For Mg5Zn2O7 (R-3m), the strain along [11-20] under uniaxial stress is to be found at which the density equals 4.513 g/cm³ within 0.007 g/cm³. To this end, a series of calculations is performed in LAMMPS with rigid-ion Morse. Runs were possible at 0, +1.5, +3 and +4.5 % only, and the discussion below is confined to these settings.

Beginning at 0 %, the first run returns 4.602 g/cm³. At +3 %, the calculation gives 4.532 g/cm³. This setting was selected because the preceding value was too high and because stretching a crystal usually lowers its density. Linear estimation from the two latest runs suggests a setting of about +3.8 %. The nearest available choice, +4.5 %, is calculated next and yields 4.496 g/cm³. A linear interpolation between the results for +3 % and +4.5 % suggests that the target of 4.513 g/cm³ would be reached at approximately +3.8 %. These two settings are neighbours, however, and neither yields a result within the tolerance, so the search ends without a match. The closer of them is +4.5 %, with 4.496 g/cm³.